Which of 12 crystals that contain oxygen has a minimum direct gap of 1.24 eV, within 0.10 eV? We calculate the minimum direct gap for one candidate at a time, using PBE+D3(BJ) in Quantum ESPRESSO. The structures used here come from an earlier relaxation with PBEsol. The following table lists the mean atomic mass of the candidates, which is already known.

<table>
<tr><th>candidate</th><th>mean atomic mass (u)</th></tr>
<tr><td>SiO2 (Pccn)</td><td>20.0</td></tr>
<tr><td>SiGeO4 (Cmmm)</td><td>27.5</td></tr>
<tr><td>NaCuO (I4/mmm)</td><td>34.2</td></tr>
<tr><td>Mg3Zn2O5 (I4/mmm)</td><td>28.4</td></tr>
<tr><td>Si3GeO8 (Pmmm)</td><td>23.7</td></tr>
<tr><td>RbAgO (P4/nmm)</td><td>69.8</td></tr>
<tr><td>SiGeO4 (P2_1/c)</td><td>27.5</td></tr>
<tr><td>MgZnO2 (R-3m)</td><td>30.4</td></tr>
<tr><td>RbCuO (I4/mmm)</td><td>55.0</td></tr>
<tr><td>CuSbC2O6 (R-3)</td><td>30.5</td></tr>
<tr><td>SrCd3O4 (R-3m)</td><td>61.1</td></tr>
<tr><td>KCuO (I4/mmm)</td><td>39.5</td></tr>
</table>

I used a trend from earlier results for crystals that contain oxygen. In these, a higher mean atomic mass mostly comes with a smaller minimum direct gap.

For SiO2, the first candidate, we get 5.66 eV. This is too high. So we pick a crystal with a higher mean atomic mass: RbAgO, with 69.8 u. It gives 0.75 eV. A linear estimate from the last two results gives a mean atomic mass of about 64.8 u. SrCd3O4 is the closest of the remaining candidates, with 61.1 u. It gives 0.63 eV. The result for SrCd3O4 moved away from the target. This goes against the rule of thumb. So mean atomic mass is not all that counts. We continue the search. Since the result is too low, we look for a lower mean atomic mass. RbCuO has 55.0 u. Its result is 1.24 eV. This is within the tolerance. So this crystal is the one, found after four runs.